Finding the share of Cu replaced by Pt that gives Cu4Ag3 (I4/mmm) the wanted density

Here the target is a density of 9.72 g/cm³ for Cu4Ag3 (I4/mmm), within 0.30 g/cm³, and the quantity we vary is the share of Cu replaced by Pt. Calculations are done with r2SCAN in VASP. Keep in mind that calculations are available only at 0, 25, 50, 87.5 and 100 %, so the answer has to be one of these settings.

The calculation at 50 % comes out at 13.30 g/cm³. Too high. To learn which direction helps, we make a second run at 100 % and obtain 16.31 g/cm³.

We moved away from the target, so the next run is at 25 %, in the opposite direction. It gives 11.57 g/cm³. We moved in the right direction but fell short, so the next run is at 0 %, further on. It gives 9.79 g/cm³. This meets the target of 9.72 g/cm³ within the tolerance, so no further runs are needed.